Finding a target volume per atom among crystals of space group P3m1

We search 13 crystals of space group P3m1 for one whose volume per atom equals 17.704 Å³ within 0.800 Å³. Each candidate in turn gets a calculation with PET-OMat-S+D3(BJ) in UPET. We start from the mean atomic mass of each candidate, which the table gives:

| candidate | mean atomic mass (u) |
|---|---|
| MgCd2Te3 | 105.32 |
| AlBAs2 | 46.91 |
| Si3PbC4 | 42.44 |
| ZrZnN2 | 46.15 |
| Hf2Se3S | 104.33 |
| Al3As2P | 43.63 |
| AlGa3Te2Se2 | 81.16 |
| GeSn4Se5S5 | 73.51 |
| Mg4Te3Se | 69.87 |
| ZnHgTeSe | 118.14 |
| Al2GaSb2P | 66.36 |
| Hf3SeS5 | 86.08 |
| TiPBr | 52.91 |

Among crystals of space group P3m1, a higher mean atomic mass mostly goes with a larger volume per atom, as earlier results show. The search uses this to choose its candidates. The first candidate, Mg4Te3Se, gives 31.108 Å³. This is too high, so the next candidate has a lower mean atomic mass: Si3PbC4, with 42.44 u. It gives 12.045 Å³. From a straight line through the last two results, the target corresponds to a mean atomic mass of about 50.58 u. Of the crystals left, TiPBr (52.91 u) fits best and returns 20.797 Å³. Joining the last two results by a straight line, we expect the target at a mean atomic mass of about 49.21 u. AlBAs2, at 46.91 u, lies nearest and gives 18.077 Å³. The crystal thus fulfils the condition, and the search ends after four runs.